Calculations with PBEsol in VASP are used to determine the pressure at which the lattice parameter a of GeSnO4 (Cmmm) equals 6.3853 Å, within 0.0050 Å. It is assumed that runs are possible at 0, 2.5, 5 and 7.5 GPa and at no other settings.

A starting value of 6.4218 Å is obtained at 2.5 GPa. The next setting is fixed by the observation that pressure usually shortens the lattice parameters. As the present value is too high, the run is made at 5 GPa. It gives 6.3951 Å. Since the last step did not go far enough, 7.5 GPa is tried next, in the same direction. The result is 6.3701 Å. Between 5 GPa and 7.5 GPa, which are neighbours among the available settings, the result passes through 6.3853 Å. Neither value is within the tolerance, however. The setting 5 GPa comes closest, giving 6.3951 Å. If a straight line is drawn between the two results, the target is met at about 6.0 GPa.